The aim is to find the biaxial strain in the (001) plane that brings the band gap of ScHf2TaO8 (I-4) to 3.68 eV, to within 0.01 eV. Each run is a calculation with PBEsol in VASP 6.6.1. Calculations are available only at 0, +1, +2 and +3 %.

The calculation at 0 %, the first in the series, gives 3.70 eV.

The search began at the end of the range of settings, where the result came out too high. This leaves settings on one side only. With +1 % the calculation gives 3.67 eV.

That is close enough to the target of 3.68 eV, and the search stops here.